## Search among crystals of space group R3m for a given bulk modulus

Target: bulk modulus of 105.8 GPa, within 4.0 GPa, among 9 crystals of space group R3m. Method PBE+D3(BJ), program Quantum ESPRESSO 7.5, one candidate per run.

Values of formation energy for the candidates are known from earlier calculations and are given in the following table.

```
candidate  formation energy (eV/atom)
GaInSe2                       -0.4937
Al2SeS                        -0.7802
GaBP2                         -0.1637
In2TeSe                       -0.3575
AlBPN                         -0.8136
AlGaO3                        -2.3137
Al2PN                         -0.6874
In2SeS                        -0.5336
Al2TeSe                       -0.4392
```

For crystals of space group R3m, a higher formation energy has mostly been found together with a lower bulk modulus in earlier results. The next candidate was selected on this basis.

Starting with In2SeS, a bulk modulus of 28.9 GPa is obtained.

To raise the value, Al2SeS is calculated (formation energy -0.7802 eV/atom, lower): 32.3 GPa.

Too low. Next is AlGaO3, whose formation energy is lower (-2.3137 eV/atom). Result: 106.3 GPa.

This crystal is the one sought, and the search ends here.